Which of 8 crystals that contain arsenic has an effective hole mass of 0.326 mₑ, within 0.006 mₑ? We calculate the effective hole mass for one candidate at a time with SCAN in GPAW 26.7.0. The calculations start from structures that had already been relaxed with PBEsol.

Before starting, we gather the minimum direct gaps of the candidates from earlier calculations, as shown in the table below.

```
candidate          minimum direct gap (eV)
Ga2In4As3P3 (Cm)                      0.56
Al4Ga2As5P (P3m1)                     1.39
Al2InAs2P (P3m1)                      1.37
Ga3AlAs4 (I-42m)                      1.10
Al3AsP2 (I-4m2)                       2.20
Al2BAs2P (P3m1)                       0.90
Al2SbAs (P-4m2)                       0.99
AlGaSbAs (R3m)                        0.73
```

Among crystals that contain arsenic, a larger minimum direct gap has mostly gone together with a larger effective hole mass in earlier results. This helps us decide which candidate to try.

Our first choice is Ga2In4As3P3. Its effective hole mass is 0.106 mₑ. The result is below the target, so we pick a crystal with a larger minimum direct gap. Al3AsP2, at 2.20 eV, gives 0.328 mₑ. So this is the crystal in question, and no further candidates need to be checked.